### ZrHf3O8 (Amm2): finding the biaxial strain in the (001) plane that gives a chosen band gap

Which biaxial strain in the (001) plane brings the band gap of ZrHf3O8 (Amm2) to 4.373 eV, within 0.030 eV? Calculations with r2SCAN, carried out in the unnamed code, settle this. The settings open to calculation are 0, +1, +2 and +3 %.

The first run, at 0 %, gives 4.989 eV. The opening run sat at one end of the range of settings. Its value is too high. This leaves only the settings on one side. The search continues with +2 %, which yields 4.588 eV. A straight line through the last two runs reaches the target at about +3.1 %. The nearest available setting is +3 %, and it gives 4.386 eV. This lies within the tolerance. The search ends here.